Searching crystals that contain antimony for a set effective electron mass

Among 9 crystals that contain antimony, the aim was an effective electron mass of 0.47 mₑ to within 0.01 mₑ. Each candidate was calculated in turn with PBE+D3(BJ) in VASP 6.6.1. From earlier calculations, the candidates had the following values of band gap:

\begin{tabular}{lrr}
\hline
candidate & structure & band gap (eV) \\
\hline
Mg2SbI & R3m & 0.3 \\
BiSb3Se5S & Cm & 0.3 \\
BiSbBr6 & C2 & 2.3 \\
SbAsS3 & Pmn2\_1 & 1.0 \\
Sb4Te3S3 & P2\_1/m & 0.4 \\
Sb2I3Cl3 & P31m & 2.2 \\
Sb8Te5SeS6 & Pm & 0.3 \\
SbAsSeSI2 & Pm & 1.2 \\
InB5Sb3N3 & C2 & 0.4 \\
\hline
\end{tabular}

Among crystals that contain antimony, earlier results had shown that the effective electron mass was mostly larger where the band gap was larger. We used this to pick candidates.

1. The first candidate was BiSbBr6, with an effective electron mass of 0.61 mₑ.
2. Too high: the next choice was SbAsS3, whose band gap was smaller at 1.0 eV. The result was 0.40 mₑ.
3. A straight line through the last two results put the target at a band gap of about 1.4 eV. Of those left, SbAsSeSI2 came nearest, at 1.2 eV, and gave 0.28 mₑ.
4. Against the rule, the result for SbAsSeSI2 was further from the target. Factors other than the band gap played a part, and the search went on. To bring the value up, we picked Sb2I3Cl3, with a larger band gap of 2.2 eV, and obtained 0.47 mₑ.

It met the target of 0.47 mₑ, so no further crystals were examined.